Our question concerns Al2In2SeS3 (Pm): which biaxial strain in the (010) plane yields a mean nearest-neighbour distance of 2.4467 Å within 0.0020 Å? We proceed by running PBEsol calculations in VASP 6.6.1. Calculations are available only at -1.5, -0.75, 0, +0.75 and +1.5 %, so the answer has to be one of these settings.

The first run, at 0 %, gives 2.4387 Å.

At present the result is too low. We know that stretching a crystal usually moves its atoms apart, and this points towards +0.75 %. That setting gives 2.4462 Å. We have thus reached 2.4467 Å within the tolerance, and the search finishes here.